# The band gap of AlN (rock salt) as a function of biaxial strain in the (111) plane, and where it meets the target

The question is at which biaxial strain in the (111) plane the band gap of AlN (rock salt) reaches 4.44 eV, to within 0.03 eV. We answer it by calculation with PBE in FLEUR MaX-R8.1. The structures used here were not relaxed with the same method. They had been relaxed earlier with r2SCAN. It is worth stating the constraint explicitly: the only settings available for runs are -1.6, -0.8, 0, +0.8 and +1.6 %.

The first calculation is done at 0 %. It gives 4.69 eV. The value is above the target. With a single point the direction is not yet known, so a second run follows at +1.6 %. It gives 4.21 eV.

A linear estimate from the last two runs puts the target at roughly +0.83 %. The nearest setting is +0.8 %, which gives 4.45 eV. This is within the tolerance, and the search is complete after three runs.